Selecting among crystals that contain barium by their minimum direct gap

Which of 11 crystals that contain barium has a minimum direct gap of 0.56 eV, within 0.08 eV? The minimum direct gap was calculated for one candidate at a time with LDA in VASP 6.6.1.

Values of the formation energy from earlier calculations are available for all candidates and are shown in the table.

```
candidate,formation energy (eV/atom)
BaLiTeF (P4/nmm),-2.467
BaZr2SnO6 (Pmm2),-3.249
Ba3Sn2 (P4_32_12),-0.752
BaSrZr2O6 (Fm-3m),-3.673
BaCa2Sb2 (P-3m1),-1.085
BaSrZr2O6 (R3m),-3.674
Ba2Si2SnO8 (P4bm),-2.977
Ba2HfSi2O8 (P4bm),-3.444
BaCaTi2O6 (I-42m),-3.517
Ba6Na2TaBiO12 (R-3),-2.737
CsBa2PCl2 (P-6m2),-1.825
```

In earlier results for crystals that contain barium, crystals with a higher formation energy have mostly shown a smaller minimum direct gap. This observation is used to choose among the candidates.

1. A first calculation on BaCa2Sb2 yields 1.32 eV.
2. The next candidate is Ba3Sn2, selected for its higher formation energy of -0.752 eV/atom, since the previous value was too high. Its result is 0.59 eV.

This is the crystal that was looked for, and the search concludes after two runs.